## Screening films with (100) faces for a target electron affinity

Which of 12 films with (100) faces has an electron affinity of 3.315 eV, within 0.100 eV? The electron affinity is calculated with HSE06@PBE in GPAW, one candidate at a time. All crystal structures had first been relaxed with PBEsol. Known band gap of the candidates, from earlier calculations, is listed below.

\begin{tabular}{lrrr}
\hline
candidate & crystal structure & film & band gap (eV) \\
\hline
Zn5Te2Se3(100) & Imm2 & 6.2 Å & 2.62 \\
SiGeSn2O8(100) & Cmm2 & 9.6 Å & 2.55 \\
NaLaCd4P4(100) & P2/m & 14.0 Å & 1.63 \\
CaCdF4(100) & C2/m & 6.2 Å & 6.52 \\
AlGa2P2N(100) & Imm2 & 7.2 Å & 1.29 \\
Al2GaN3(100) & Cmc2\_1 & 4.7 Å & 3.04 \\
YTaO4(100) & P2\_1 & 15.3 Å & 4.79 \\
ZrGeO4(100) & C2/m & 16.9 Å & 5.26 \\
GeSnO4(100) & Cmmm & 9.7 Å & 2.13 \\
AgAuS(100) & Cmcm & 8.9 Å & 1.81 \\
ZnCd2SeS2(100) & Imm2 & 8.1 Å & 2.73 \\
HfO2(100) & – & 9 Å, Hf at the surface & 4.88 \\
\hline
\end{tabular}

Among films with (100) faces, a larger band gap has mostly gone with a smaller electron affinity in earlier results, and the choice follows this. First: YTaO4(100), with an electron affinity of 3.197 eV. The result falls short, so the search moves to a smaller band gap: Al2GaN3(100) (3.04 eV) yields 3.279 eV. This is the crystal that was sought, and the search ends.